Task: find the biaxial strain in the (001) plane at which the mean nearest-neighbour distance of AlGa3InSb5 (Imm2) reaches 2.7420 Å, within 0.0020 Å. Calculations use PBE in VASP 6.6.1. The available settings are limited to -2.4, -1.2, 0, +1.2 and +2.4 %, and no runs are possible in between.

The initial calculation is made at 0 % and returns 2.7172 Å.

The result so far is too low, and stretching a crystal usually moves its atoms apart. On that basis the search continues with +1.2 %, which returns 2.7291 Å.

A straight line through the last two runs reaches the target at about +2.5 %. The nearest available setting, +2.4 %, gives 2.7416 Å.

The search ends here, since the result is close enough to the target. Total: three runs.